Task: which of 12 crystals that contain antimony has an elastic constant C44 of 42.4 GPa, within 2.0 GPa? We calculate the elastic constant C44 with PBE in VASP, one candidate at a time. Earlier calculations provide one more number per candidate, the volume per atom. See the table.

```
candidate   structure  volume per atom (Å³)
AlGa2SbAs2      I-4m2                 25.66
In5Sb2As2P        R3m                 31.66
Al5SbAs3P         R3m                 24.23
CsHgSb       P6_3/mmc                 42.41
AlGa2SbP2        P3m1                 23.86
Al4Sb3As        P-43m                 28.48
InSb        rock salt                 29.04
Li3SbS4         P-43m                 29.38
AgSbO3          Fd-3m                 14.15
K2Mg2BiSb        P4mm                 33.53
AlBSbAs           R3m                 21.57
K3Sb         P6_3/mmc                 44.17
```

Earlier results for crystals that contain antimony show a pattern. Those with a larger volume per atom mostly have a lower elastic constant C44. This guides our choice.

1. We start with K2Mg2BiSb. Its elastic constant C44 comes out as 10.8 GPa.
2. This falls short. We try AlBSbAs, with a smaller volume per atom of 21.57 Å³. It gives 43.6 GPa.

So this crystal is the one we wanted. We stop.